The aim is to find the thickness of a hydrogen-capped film with (111) faces that brings the band gap of Si (diamond) to 1.55 eV, within 0.03 eV. Each run is an HSEsol calculation in VASP. The structures used here come from an earlier relaxation with PBE. For reference, the available settings are 6.3, 9.5, 12.6 and 15.8 Å, and no others.

A first run is made at 9.5 Å. The result is 1.73 eV. Since the result is too high and the direction is not yet known, the next run is at 12.6 Å. It yields 1.57 eV. With this, the target of 1.55 eV is reached within the tolerance, and no further runs are needed.